We determine, through calculations with PET-OMat-S in UPET 0.3.1, the share of As replaced by Bi at which the lattice parameter c of NiAsP (Pca2_1) equals 5.6396 Å within 0.0300 Å. Because the runs could be performed only at 0, 25, 50, 75 and 100 %, the search for the wanted value is restricted to these settings.

Starting at 100 %, the calculation returns 6.2021 Å. With the first run at a limit of the range and its value too high, the search could move in one direction only. It turned next to 75 %, and the result was 6.0388 Å.

The straight line through the two latest points crosses the target at about 14 %, and the nearest available setting, 25 %, yields 5.7460 Å. A straight line through the last two runs reaches the target at about 7 %. The nearest available setting is 0 %, which gives 5.6217 Å. The result falls within the tolerance, which ends the search after four runs.